Biaxial strain in the (001) plane as a means of setting the band gap of MnSiN2 (Pna2_1)

Calculations with PBEsol in the unnamed plane-wave code are used to locate the biaxial strain in the (001) plane at which the band gap of MnSiN2 (Pna2_1) reaches 1.182 eV to within 0.007 eV. Runs are limited to 0, +1.2, +2.4 and +3.6 %, and no intermediate settings are available.

Starting at 0 %, we obtain 1.332 eV. At the extreme setting used first, the value was too high. Settings on one side are therefore the only ones left, and +2.4 % was tried next. It gave 1.231 eV. A straight line through the last two runs reaches the target at about +3.6 %. The nearest available setting is +3.6 %, which gives 1.186 eV. This lies within the tolerance, and the search is complete after three runs in total.